Tuning the volume per atom of InNO4 (P3_221): a search over strain along [11-20] under uniaxial stress

The aim is to find the strain along [11-20] under uniaxial stress at which the volume per atom of InNO4 (P3_221) reaches 10.42 Å³, to within 0.01 Å³. This is determined from calculations with PBE in VASP. Results can only be obtained for -3, -2, -1 and 0 %.

The initial calculation, at 0 %, returns 10.44 Å³. At this stage the result is too high. It is known that stretching a crystal usually gives it more volume, so the search moved to -2 %, which gave 10.33 Å³. With the target between the values found at -2 % and 0 %, the next run is made at -1 %, giving 10.38 Å³. Neither -1 % nor 0 % gives a result within the tolerance, although the target, 10.42 Å³, lies between them. The closer of the pair is 0 %, at 10.44 Å³. Interpolating linearly between them gives an estimate of about -0.3 %.